This page records a search for the biaxial strain in the (010) plane at which the volume per atom of ReMo3S8 (Pmm2) comes to 16.746 Å³, with a tolerance of 0.060 Å³. All runs use PBE+D3(BJ) in VASP. We can run calculations at -4.5, -3, -1.5 and 0 % and at no other settings.

At 0 %, the first value obtained is 17.146 Å³.

The value so far is too high. Since stretching a crystal usually gives it more volume, the next run moves to -1.5 %, which gives 16.750 Å³.

That is within the tolerance, and the search is complete.